Searching crystals that contain lithium for a crystal with a target transverse speed of sound

I wanted to find which of 10 crystals that contain lithium has a transverse speed of sound of 3.367 km/s, within 0.090 km/s, calculating the transverse speed of sound for one candidate at a time with MACE-MPA-0 in MACE. I start from the mean nearest-neighbour distance of the candidates, which earlier calculations have already determined. The values are listed below.

```
candidate       structure  mean nearest-neighbour distance (Å)
Na3LiI4             P-43m                                2.937
Li4Ta3NbO12            R3                                1.949
NaLiMn2O4            P2/m                                2.049
Li4VSbO6               C2                                2.058
Li2BiSbS4          P4/mmm                                2.671
Li3Al2GaO6           P31m                                1.800
Li4CoCuO4            P2/m                                2.001
NaLiFe4O6           P-3m1                                2.111
LiInSe2              P3m1                                2.557
Na2Li2TaNb3O12         R3                                1.981
```

Earlier results for crystals that contain lithium link the two properties: a larger mean nearest-neighbour distance mostly means a lower transverse speed of sound. I pick the candidate accordingly.

I began with Li4CoCuO4, whose transverse speed of sound I calculated as 3.587 km/s.

The result is above the target. Next came NaLiFe4O6, with a larger mean nearest-neighbour distance of 2.111 Å, which gave 3.169 km/s.

The two latest results, joined by a straight line, point to a mean nearest-neighbour distance of roughly 2.059 Å. I chose Li4VSbO6, whose mean nearest-neighbour distance of 2.058 Å is closest, and got 3.373 km/s.

With this result inside the tolerance, I have found the crystal, after three runs.